Finding the share of Sb replaced by P that gives In4Sb3As (Amm2) the wanted mean nearest-neighbour distance

This search concerns In4Sb3As (Amm2). We want the share of Sb replaced by P at which its mean nearest-neighbour distance is 2.56 Å, within 0.01 Å. All runs use PET-OMat-S+D3(BJ) in UPET 0.3.1. The available settings are 0, 33.3, 66.7 and 100 %. No other values can be used.

Run 1 is at 33.3 %. We get 2.65 Å.
This is too high. One run does not show which way to go. So we make a second run at 100 %. It gives 2.56 Å.
This lies within the tolerance. The search took two runs.